# Search among crystals that contain gallium for a crystal with a set formation energy

Among 8 crystals that contain gallium, a crystal with a formation energy of -0.72 eV/atom, within 0.02 eV/atom, is sought. Candidates are calculated one after the other with r2SCAN in the unnamed code. Known values of the mean atomic mass are available for every candidate, as listed here.

```
candidate    structure  mean atomic mass (u)
GaCdCuS3            Cc                    57
GaInSe3            R-3                    84
Sc2AlGaN4           Cm                    30
HfZn3AlGa2          P1                    77
ScAl2Ga3As6       P31m                    63
Ga3In2As5        I-4m2                    81
La2Ga5In5Co      I-4m2                    97
GaInSb2          P-4m2                   107
```

For crystals that contain gallium, it is known from earlier results that a higher mean atomic mass mostly goes with a higher formation energy. Candidates are chosen with this in mind.

A first calculation was made for GaInSe3, giving -0.56 eV/atom.

The last result lies above the target, which points to a crystal with a lower mean atomic mass. HfZn3AlGa2, at 77 u, produces -0.18 eV/atom.

Contrary to the rule of thumb, HfZn3AlGa2 gave a value further from the target, which shows that the mean atomic mass does not decide the matter alone. The search was then continued. Since the result was too high, GaCdCuS3 was chosen next for its lower mean atomic mass of 57 u. A value of -0.73 eV/atom was obtained.

The target of -0.72 eV/atom is met by this crystal, so the search is ended here.